**Data on AlInAsP (Pmm2): biaxial strain in the (001) plane and the resulting mean nearest-neighbour distance**

Runs with PBEsol in VASP are used to find the biaxial strain in the (001) plane at which AlInAsP (Pmm2) has a mean nearest-neighbour distance of 2.4551 Å, to within 0.0010 Å. Calculations are available only at the following settings: -1.5, -0.75, 0, +0.75 and +1.5 %.

At 0 %, the first run yields 2.4512 Å.

It is known that stretching a crystal usually moves its atoms apart. With the current value too low, the next run therefore uses +1.5 % and returns 2.4633 Å.

A linear estimate from the last two runs puts the target at about +0.48 %. The closest setting available is +0.75 %, and it gives 2.4573 Å.

No setting meets the tolerance. The neighbouring settings 0 % and +0.75 % give results on either side of the target of 2.4551 Å, but neither is close enough. The nearer is +0.75 %, at 2.4573 Å, and linear interpolation between the two places the target at about +0.48 %.